# Minimum direct gap across crystals that contain indium

Goal: find, among 10 crystals that contain indium, a crystal whose minimum direct gap is 0.87 eV within 0.08 eV. Calculations use PBE in VASP 6.6.1, one candidate at a time. Candidates and their known mean atomic mass:

| candidate | structure | mean atomic mass (u) |
|---|---|---|
| LaIn3B4O12 | R32 | 35.9 |
| GaIn3P4 | Pm | 67.3 |
| ScAlInN3 | Imm2 | 38.1 |
| Sc2GaInO6 | P-6m2 | 37.0 |
| AlIn2N3 | I-4m2 | 49.8 |
| AlInS3 | C2/m | 47.6 |
| Al2Ga2InP5 | Cm | 46.3 |
| Al2InP3 | Pmm2 | 43.6 |
| HfIn2GeO7 | Cm | 53.9 |
| YScInN3 | I4mm | 48.5 |

Earlier results for crystals that contain indium show that those with a higher mean atomic mass mostly have a smaller minimum direct gap. This guides the choice among the candidates.

For AlIn2N3, the first candidate, the calculated minimum direct gap is 0.41 eV. Too low. Next is Al2Ga2InP5, which has a lower mean atomic mass (46.3 u), giving 1.74 eV. A linear estimate from the last two results places the target near a mean atomic mass of 48.6 u. The closest remaining candidate is YScInN3 (48.5 u), which gives 0.69 eV. The linear estimate from the last two results is a mean atomic mass of about 48.1 u. Of the crystals left, AlInS3, at 47.6 u, is nearest, and it gives 0.90 eV. Close enough to 0.87 eV. This crystal is the one, found after four runs.